## Picking one of the crystals of three elements by its volume per atom

The task is to pick out, from 10 crystals of three elements, a crystal whose volume per atom is 29.467 Å³ within 0.900 Å³. Each candidate is calculated in turn with PBE, using VASP. The mean atomic mass of each candidate is already known and is listed below.

```
candidate                   mean atomic mass (u)
Zr3CdC (Pm-3m)                              79.6
NbAl4N3 (Im-3m)                             30.4
Lu3TlSe5 (P-62m)                           124.9
Y2SiF2 (P-3m1)                              48.8
CaHfTe3 (cubic perovskite)                 120.3
MgPbBr3 (cubic perovskite)                  94.2
CsInH4 (P4/mmm)                             42.0
YHgTe2 (P-4m2)                             136.2
FeCo3Ge4 (C2/m)                             65.4
LiTa4O (F-43m)                             124.5
```

Among crystals of three elements, a higher mean atomic mass has mostly gone with a larger volume per atom in earlier results. That helped decide which candidate to try. The first calculation, for FeCo3Ge4, gave 13.578 Å³. Too low, so the search moved to a higher mean atomic mass. The next candidate, Lu3TlSe5 with 124.9 u, gave 29.011 Å³. Since that is close enough to 29.467 Å³, this crystal is the one the search was meant to find, and the search ends after two runs.